Finding the strain along [001] under uniaxial stress that gives Th3B2C3 (P2/m) the wanted transverse strain

So here's the problem: for Th3B2C3 (P2/m), what strain along [001] under uniaxial stress gives a transverse strain of -0.233 %, to within 0.040 %? We'll work it out with PBEsol calculations in the unnamed plane-wave code. The set of possible runs is limited to -2, -1, +1 and +2 %.

The first run, at +2 %, gives -0.394 %. The value so far is too low. We know that a crystal that is stretched in one direction usually shrinks across it, so the next setting should lie on the side that corrects this. That points to +1 %, which gives -0.229 %. Since this is within the tolerance of the target value, there is no need for another run. For exactly -0.233 %, interpolation between the runs gives a setting of about +1.02 %.